Among 9 crystals of space group Pm-3m that contain carbon, one is sought whose density of states near the Fermi level equals 0.82 states/eV per atom within 0.03 states/eV per atom. The candidates are calculated one after the other with PBEsol in GPAW. The geometries used here come from a relaxation carried out beforehand with PBE.

Already known for all candidates is the mean atomic mass, listed in the table below.

| candidate | mean atomic mass (u) |
|---|---|
| MgAg3C | 72.0 |
| Mn3GaC | 49.3 |
| LiCo3C | 39.1 |
| Fe4C | 47.1 |
| Cu3HgC | 80.6 |
| ZnCo3C | 50.8 |
| MgCo3C | 42.6 |
| Co3SnC | 61.5 |
| MgNi3C | 42.5 |

The choice is guided by earlier results for crystals of space group Pm-3m that contain carbon: where the mean atomic mass is higher, the density of states near the Fermi level mostly takes a smaller value.

1. The search begins with MgNi3C. Its density of states near the Fermi level is calculated to be 0.88 states/eV per atom.
2. To lower the result, the search moves to a higher mean atomic mass: Fe4C, with 47.1 u, gives 1.04 states/eV per atom.
3. Against the rule of thumb, the result for Fe4C lies further from the target. Evidently the mean atomic mass does not account for everything, and the search goes on. Since the value is too high, a candidate with a higher mean atomic mass is chosen, namely Co3SnC (61.5 u). The calculation gives 0.81 states/eV per atom.

Co3SnC meets the target with 0.81 states/eV per atom, after three runs in total.